I searched 13 crystals of four elements for a mean nearest-neighbour distance of 1.98 Å, allowing 0.02 Å. The calculations were made with MACE-MPA-0+D3(BJ) in MACE, one candidate after another.

The table below lists the mean atomic mass of each candidate, which was known beforehand:

| candidate | structure | mean atomic mass (u) |
|---|---|---|
| SrCaOsH6 | F-43m | 36.00 |
| Ba2ScTaO6 | Fm-3m | 59.66 |
| Na2CaZrO4 | P-1 | 30.16 |
| Ba2TaAlO6 | P4/mmm | 57.86 |
| Sr3HfSnO7 | I4mm | 56.00 |
| Al3Ga3SbAs5 | Cm | 65.54 |
| Mo4Te2SeS5 | Cm | 73.19 |
| Al2GaAsP2 | P3m1 | 43.43 |
| MgZnSi2O6 | C2/c | 24.18 |
| TiSnPb2O6 | Amm2 | 67.70 |
| Hf2AsBrO2 | P2_1 | 90.63 |
| SrHfAl2O6 | P4/mmm | 41.61 |
| ZrHfTi2O8 | Pmm2 | 41.12 |

For crystals of four elements, earlier results indicate that the mean nearest-neighbour distance is mostly larger where the mean atomic mass is higher. The choice of candidates followed this. Starting with Hf2AsBrO2, I obtained a mean nearest-neighbour distance of 2.27 Å. As the value was too high, I moved to Al3Ga3SbAs5, whose mean atomic mass of 65.54 u is lower. It gave 2.46 Å. The value for Al3Ga3SbAs5 departed from the target rather than approaching it. The mean atomic mass therefore cannot be all that matters, but the search continued. To bring the value down, the next crystal needed a lower mean atomic mass. I took MgZnSi2O6, with 24.18 u, and the result was 1.71 Å. A straight line through the last two results puts the target at a mean atomic mass of about 39.07 u. Of the candidates left, ZrHfTi2O8 comes nearest, at 41.12 u, and it gave 2.00 Å. This is the crystal I was looking for, so the search ends here.